Progress on screening crystals of space group R3m by band gap

We have 13 crystals of space group R3m and want one whose band gap is 1.968 eV, give or take 0.060 eV. The band gap is calculated with revPBE+D3(BJ) in CP2K, one candidate at a time. Before these calculations, we relaxed all structures with PBEsol.

For guidance we have the mean atomic mass of all candidates, as follows:

| candidate | mean atomic mass (u) |
|---|---|
| NaGaTeS | 63 |
| Zn2SeS | 60 |
| GaSb4N5 | 63 |
| SiC | 20 |
| LiGaTeS | 59 |
| KGaTeS | 67 |
| Al4GaSbAs4 | 60 |
| Al4GaBiAs4 | 69 |
| LaLuCO | 85 |
| GaAgTeS | 84 |
| Al5SbAs4 | 56 |
| AlGa2In2As5 | 77 |
| Al4GaAs4P | 51 |

Previous calculations on crystals of space group R3m show a pattern: where the mean atomic mass is higher, the band gap is mostly smaller. This steers our choice.

First up is KGaTeS, with a band gap of 0.784 eV. To bring the value up to the target, we chose a crystal with a lower mean atomic mass, namely Al4GaAs4P at 51 u. The result is 1.363 eV. Too low. Going to a lower mean atomic mass, we tried SiC (20 u) and got 1.960 eV. So this is the crystal we were looking for, and the search ends after three runs.